For NbFeSb (half-Heusler), I searched for the pressure that sets its Young's modulus to 238.3 GPa, within 2.0 GPa, using PBEsol in VASP. Only the following settings could be computed: 0, 3, 6 and 12 GPa.

The first calculation, at 12 GPa, comes out at 266.7 GPa. At the edge of the available range, the first setting gives a value above the target. The search is thus restricted to one side. Setting 3 GPa is tried next and yields 237.1 GPa. Since this is within the tolerance, there was no need for another run.